# Films with (010) faces screened for a target electron affinity

This search covers 13 films with (010) faces. The goal is an electron affinity of 1.996 eV, within 0.100 eV. Candidates are calculated one at a time with rSCAN in VASP. Before these calculations, all structures were relaxed with r2SCAN.

For each candidate, the band gap is already known from previous calculations. The table collects them.

| candidate | crystal structure | film | band gap (eV) |
|---|---|---|---|
| Al2GaInSb4(010) | Cm | 11.0 Å | 0.82 |
| BeCd4Te3Se2(010) | Cm | 8.7 Å | 1.97 |
| Y2O3(010) | Pccn | 18.2 Å | 2.38 |
| SrSnS2(010) | P2_1/c | 17.5 Å | 1.84 |
| Al4As3P(010) | Cm | 9.9 Å | 2.01 |
| Si2SnN4(010) | P2_1/m | 7.6 Å | 0.29 |
| Al4CO4(010) | Cmc2_1 | 8.6 Å | 0.84 |
| Si3Sn(010) | Fmm2 | 14.5 Å, H-capped | 0.69 |
| Si2GeN4(010) | P2_1/m | 7.4 Å | 1.32 |
| Sc2Ge2Te4Se(010) | Cm | 11.5 Å | 1.32 |
| HfTiO4(010) | P2_12_12 | 7.6 Å | 2.91 |
| KSb2(010) | C2/m | 8.4 Å | 0.45 |
| In3SbP2(010) | Imm2 | 6.4 Å | 0.31 |

Among films with (010) faces, a larger band gap mostly goes with a smaller electron affinity. This is known from earlier results. It guides the choice of candidates.

In3SbP2(010) is calculated first. Its electron affinity is 4.484 eV. We are above the target. Next is Y2O3(010), with a larger band gap of 2.38 eV. Its result is 1.649 eV. Draw a straight line through the last two points. It meets the target at a band gap of about 2.13 eV. We take Al4As3P(010), with 2.01 eV, which gives 3.813 eV. Look at the range of band gap that the search points to. It runs from 2.01 eV to 2.38 eV. This range follows from the results so far and from the rule that guided the search. None of the remaining candidates lies in it. Of all crystals tried in the three runs, Y2O3(010) came nearest, at 1.649 eV. So the search ends without finding the wanted crystal.